Exercise: which of 8 crystals of space group P3_221 has a band gap of 5.22 eV, within 0.30 eV? The band gap is calculated one candidate at a time with HSE06@PBE in GPAW. The crystal structures were relaxed beforehand with r2SCAN. The mean atomic mass is already known for each candidate:

| candidate | mean atomic mass (u) |
|---|---|
| SnO2 | 50.24 |
| GeO2 | 34.88 |
| HfO2 | 70.16 |
| Te | 127.60 |
| S | 32.06 |
| SiO2 | 20.03 |
| HgTe | 164.09 |
| CO2 | 14.67 |

The choice is guided by a trend seen in earlier results for crystals of space group P3_221: a higher mean atomic mass mostly comes with a smaller band gap. Start with CO2. The result is 8.55 eV. The value exceeds the target, so the choice moves to a higher mean atomic mass. SnO2 (50.24 u) gives 3.42 eV. From the last two results, a linear estimate gives a mean atomic mass of roughly 37.76 u. Among the candidates left, GeO2 is nearest with 34.88 u. The result is 5.37 eV. The result meets the target of 5.22 eV, so this is the crystal that was looked for.